## Tuning the lattice parameter c of Nb3B2 (P4/mbm) by share of Nb replaced by Hf

Using the unnamed code and HISS, a series of runs was performed on Nb3B2 (P4/mbm) to locate the share of Nb replaced by Hf at which its lattice parameter c equals 3.468 Å within 0.010 Å. Runs can be carried out at 0, 16.7, 50, 83.3 and 100 % and at no other settings.

The value obtained at 50 %, the starting point, is 3.353 Å. This is below the target. Since a single run does not show which direction to take, a second run is made at 16.7 %, giving 3.303 Å. The previous step increased the distance from the target. A run on the other side, at 100 %, gives 3.522 Å. The last two runs, joined by a straight line, point to approximately 79 %. At 83.3 %, the closest available setting, the value is 3.470 Å. This agrees with the target of 3.468 Å within the tolerance, and the search ends after four runs.